**The Young's modulus of crystals that contain titanium and the search for a target value**

This part of the report searches 14 crystals that contain titanium for one with a Young's modulus of 355.9 GPa, within 10.0 GPa, and the Young's modulus of each candidate is calculated in turn with PET-OMat-S in UPET. The following table summarises the formation energy of each candidate as known from earlier calculations.

```
candidate            formation energy (eV/atom)
TiAlCoPt (Pmmm)                           -0.70
TiNbAl2Ni4 (P4/mmm)                       -0.53
TiNbSiC (R3m)                             -0.59
Ti4Al3Si4Ge (C2)                          -0.42
Ti2CrN3 (P-3m1)                           -1.33
Ti2Nb4C3 (P-3m1)                          -0.55
HfTi3NbN5 (I4mm)                          -1.61
Ti2MoCN2 (P3m1)                           -1.08
TiAlAg2 (P4/mmm)                          -0.04
Ti2Ag2SiGe (Pmn2_1)                       -0.27
TiTaNbC3 (P3m1)                           -0.71
TiNi2W (P4/mmm)                           -0.13
HfTiNi2Sn2 (Pmn2_1)                       -0.58
Ti3AlCu2 (P4/mmm)                         -0.18
```

Since earlier results for crystals that contain titanium show that a higher formation energy generally comes with a lower Young's modulus, this was used as a guide in the search.

1. I started with Ti2MoCN2, and its Young's modulus comes out as 336.5 GPa.
2. This is too low, so the next candidate should have a lower formation energy: Ti2CrN3, with a formation energy of -1.33 eV/atom, which gives 333.9 GPa.
3. The value for Ti2CrN3 moved away from the target instead of toward it, so the formation energy is not the whole story, and further candidates were tried. Because the last result is too low, HfTi3NbN5 was taken next, as its formation energy of -1.61 eV/atom is lower, and the calculation gives 356.7 GPa.

This value is sufficiently close to the target, so this crystal is the one the search was aiming for.